Among 12 crystals that contain niobium, we search for one with a band gap of 4.5 eV, within 0.1 eV, calculating each candidate in turn with HSE06@PBE in GPAW 26.7.0. A prior relaxation with PBE fixes the crystal structures used here.

The mean atomic mass of every candidate is already known, as the table below lists.

```
candidate	mean atomic mass (u)
NbAlO4 (C2/m)	30.6
TaNbSe5 (Cm)	95.5
SrLi2TaNbO7 (P4/mmm)	40.6
Lu6TaNbO14 (C2/m)	70.3
MgTaNbO6 (P4_2nm)	43.8
Nb2O5 (C2/c)	38.0
MgNb2O6 (P4_2/mnm)	34.0
TaNbAl2Pb4O12 (I4/mmm)	67.4
Rb3NbO8 (I-42m)	39.8
Rb2TaNbO6 (P4/mmm)	54.1
YNbO4 (I-4m2)	41.0
K3NaTa2Nb2O12 (P-4m2)	44.0
```

Earlier data on crystals that contain niobium suggest that the mean atomic mass and the band gap move apart: a higher mean atomic mass mostly comes with a smaller band gap. The choice of candidates follows this. The search starts with K3NaTa2Nb2O12. Its band gap is 3.7 eV. Too low. We turn to NbAlO4, whose mean atomic mass is lower at 30.6 u, and obtain 5.5 eV. A straight line through the last two results puts the target at a mean atomic mass of about 38.0 u. Of the remaining candidates, Nb2O5 comes nearest with 38.0 u, and it gives 4.5 eV. This is the crystal the search is after, found after three runs.